At what biaxial strain in the (10-10) plane does SiC (P3m1) arrive at a density of 3.143 g/cm³, give or take 0.006 g/cm³? The search below answers this with Vashishta calculations in LAMMPS. Because runs can only be performed at -1, 0, +1 and +2 %, the question comes down to choosing among these settings.

The search begins at -1 %, where the result is 3.274 g/cm³.
So far the result is too high. Physics offers a guide here: stretching a crystal usually lowers its density. Following that hint, the next run uses 0 % and yields 3.231 g/cm³.
A straight line through the last two runs reaches the target at about +2.0 %. The nearest available setting is +2 %, which gives 3.147 g/cm³.
The result sits close enough to the target to count as a hit, and the search finishes after three runs.